We sought which of 11 crystals of four elements has a mean nearest-neighbour distance of 2.6566 Å, within 0.0300 Å, calculating the mean nearest-neighbour distance one candidate at a time with MACE-MPA-0 in MACE.

The table below gives the known mean atomic mass for all candidates.

| candidate | structure | mean atomic mass (u) |
|---|---|---|
| Sr2ZrTiO6 | Pmm2 | 41.0 |
| Zr4CoIr3Sb4 | P-43m | 124.0 |
| YInGe2O7 | C2 | 41.9 |
| KInCu2O4 | Amm2 | 43.1 |
| Li4Cu2GeSb | P-4m2 | 43.7 |
| TaWMo2P4 | Pmm2 | 85.1 |
| Al4In2As5P | Cm | 61.9 |
| YSc3GaN5 | I4mm | 36.4 |
| ZnCd3Se2S2 | Cm | 78.1 |
| Al2BiAsO6 | Pm | 43.4 |
| CeGaNi2As | I4mm | 80.4 |

For crystals of four elements, earlier results indicate that the mean nearest-neighbour distance is mostly larger where the mean atomic mass is higher. We use this to guide the choice.

1. A first calculation for YInGe2O7 gives 1.8491 Å.
2. Since the result falls short of the target, we moved to a higher mean atomic mass and calculated TaWMo2P4 (85.1 u), obtaining 2.4430 Å.
3. Being too low, this led us to a candidate with a higher mean atomic mass, namely Zr4CoIr3Sb4 (124.0 u), for which the calculation gives 2.6736 Å.

As this value agrees with 2.6566 Å within the tolerance, this is the crystal sought, and the search ends here.